Tuning the band gap of LiGeBO4 (I-4) by biaxial strain in the (110) plane

This memo reports a search for the biaxial strain in the (110) plane at which LiGeBO4 (I-4) has a band gap of 4.569 eV, to within 0.005 eV. All runs use PBEsol in VASP. Runs are available only at -0.5, 0, +0.5 and +1 %.

A first calculation at −0.5 % returns 4.660 eV. Run one was made at the end of the range and returned too high a value. That leaves settings on one side only. +0.5 % comes next and gives 4.603 eV. On a linear estimate the target lies at about +1.10 %. Running at the nearest available setting, +1 %, yields 4.568 eV. That is within tolerance of the target, so the search stops here.

For reference, the runs are tabulated here in the sequence in which they were carried out.

| strain (%) | band gap (eV) |
|---|---|
| −0.5 | 4.660 |
| 0.5 | 4.603 |
| 1 | 4.568 |